Tuning the density of SiGe (zinc blende) by biaxial strain in the (110) plane

I want the biaxial strain in the (110) plane at which the density of SiGe (zinc blende) reaches 3.83 g/cm³, within 0.01 g/cm³. I calculate it with PBEsol in GPAW. I have no settings other than 0, +1.2, +2.4 and +3.6 % to work with.

The first run, at 0 %, gives 3.90 g/cm³.

So far the result is too high. I know that stretching a crystal usually lowers its density. That points to +1.2 %, and there I got 3.83 g/cm³. That is within the tolerance, so I stop here.